We search 11 crystals of space group P4/nmm for a Fermi velocity of 3.21 ×10⁵ m/s, within 0.20 ×10⁵ m/s. The calculations use PBEsol in Quantum ESPRESSO. One candidate is done at a time. Each candidate has a known volume per atom from earlier work. The values are these:

\begin{tabular}{lr}
\hline
candidate & volume per atom (Å³) \\
\hline
AlAg & 16.2 \\
RhRu & 13.4 \\
TiPd & 15.3 \\
IrRu & 13.7 \\
TiCo & 13.1 \\
NiCu & 10.8 \\
TiGe & 15.9 \\
CoCu & 10.8 \\
TiPt & 15.7 \\
NiRu & 11.9 \\
ZrAg & 19.4 \\
\hline
\end{tabular}

For crystals of space group P4/nmm, a larger volume per atom mostly goes with a higher Fermi velocity. We use this to pick the next candidate.

ZrAg is calculated first. It gives 4.96 ×10⁵ m/s. The last result is too high. So a crystal with a smaller volume per atom is next: AlAg, with 16.2 Å³. It gives 8.82 ×10⁵ m/s. AlAg breaks the rule of thumb. Its result lies further from the target. Other factors besides the volume per atom matter. The search continues. Since the result is too high, the next candidate has a smaller volume per atom. This is CoCu, with 10.8 Å³. Its result: 3.13 ×10⁵ m/s. The result is within the tolerance. The search ends with this crystal.